# Search among crystals that contain vanadium for a given formation energy

Goal: find one of 10 crystals that contain vanadium with a formation energy of -0.35 eV/atom, within 0.03 eV/atom. Candidates are calculated one by one with r2SCAN+SOC in the unnamed plane-wave code. Earlier calculations give the mean nearest-neighbour distance of every candidate. The values are listed below.

| candidate | mean nearest-neighbour distance (Å) |
|---|---|
| VRh8 (I4/mmm) | 2.633 |
| V7Cu (Im-3m) | 2.563 |
| ZrTaVN3 (P-6) | 2.111 |
| V3Mo2 (R-3m) | 2.596 |
| Nb4VC2N3 (P-6m2) | 2.194 |
| V3WSi2 (Fmm2) | 2.463 |
| V5Ir (Cmmm) | 2.540 |
| Nb2V2CN3 (P3m1) | 2.123 |
| Na3VTe4 (P-43m) | 2.737 |
| TiVSi2Ge2 (F222) | 2.535 |

In earlier results for crystals that contain vanadium, the mean nearest-neighbour distance and the formation energy mostly rise together. A larger mean nearest-neighbour distance points to a higher formation energy. This guides the search. We start with ZrTaVN3. It gives -1.28 eV/atom. This falls short. The next candidate, V3Mo2, has a larger mean nearest-neighbour distance of 2.596 Å. Its result is -0.12 eV/atom. A linear estimate from the last two results gives a mean nearest-neighbour distance of about 2.500 Å. The closest remaining candidate is TiVSi2Ge2, at 2.535 Å. The result is -0.34 eV/atom. This is the crystal the search looked for.